This entry records a search for the share of Sc replaced by Ga at which ScN (zinc blende) has a mean nearest-neighbour distance of 1.9625 Å, to within 0.0060 Å. All runs use PBEsol in VASP 6.6.1. Only the settings 0, 25, 62.5, 75 and 100 % were available for the calculations.

The series began at 62.5 %, with a result of 1.9829 Å. The value exceeds the target, and one run alone does not indicate the direction. A second run at 75 % gave 1.9758 Å. According to a linear estimate based on the last two runs, the target lies at about 98 %. The nearest possible setting is 100 %, and it gave 1.9470 Å. The target of 1.9625 Å is bracketed by the results for 75 % and 100 %, which are neighbours among the available settings. Both miss the tolerance, so no setting is accepted. The result for 75 % is the closest, at 1.9758 Å. By linear interpolation the target would be reached at about 87 %.